**Which of the films with (110) faces has the wanted electron affinity**

Which of 13 films with (110) faces has an electron affinity of 3.0 eV, within 0.1 eV? We calculate the electron affinity for one candidate at a time with PBE0@PBE in GPAW 26.7.0. These calculations start from structures relaxed with r2SCAN.

The table below lists the band gap of each candidate from earlier calculations.

| candidate | crystal structure | film | band gap (eV) |
|---|---|---|---|
| GaN(110) | zinc blende | 6.4 Å | 3.503 |
| ZnS(110) | zinc blende | 5.7 Å | 4.282 |
| SnC(110) | zinc blende | 8.9 Å, H-capped | 3.167 |
| CaSe(110) | rock salt | 12.5 Å | 3.667 |
| H4BrN(110) | P-43m | 5.6 Å | 5.710 |
| BN(110) | zinc blende | 5.1 Å | 4.743 |
| Na3BrCl2(110) | I4/mmm | 5.7 Å | 6.740 |
| PbTe(110) | rock salt | 13.7 Å | 1.919 |
| Cs3AlF6(110) | Fm-3m | 6.5 Å | 7.497 |
| SiC(110) | zinc blende | 6.2 Å, H-capped | 4.101 |
| Ga2SeS(110) | Pmn2_1 | 10.4 Å | 2.897 |
| Ge2N2O(110) | Cmc2_1 | 9.8 Å | 4.226 |
| SiO2(110) | C222_1 | 13.0 Å | 4.529 |

Earlier results for films with (110) faces show that those with a larger band gap mostly have a smaller electron affinity. This guides the choice of the next candidate.

The search begins with H4BrN(110), which gives 1.2 eV.

Since the value is below the target, the next choice is Ga2SeS(110), whose band gap is smaller at 2.897 eV. The result is 3.5 eV.

A straight line through the last two results puts the target at a band gap of about 3.509 eV. Of those left, GaN(110) comes nearest (3.503 eV), and it gives 3.5 eV.

The result exceeds the target. We pick a crystal with a larger band gap, Ge2N2O(110) at 4.226 eV, and obtain 3.6 eV.

Ge2N2O(110) does not follow the rule of thumb: its result lies further from the target. Other factors besides the band gap matter, so we continue. We need a lower value and therefore a larger band gap. The next candidate, BN(110) (4.743 eV), yields 3.0 eV.

With this result the target of 3.0 eV is met, and the search among the crystals is complete.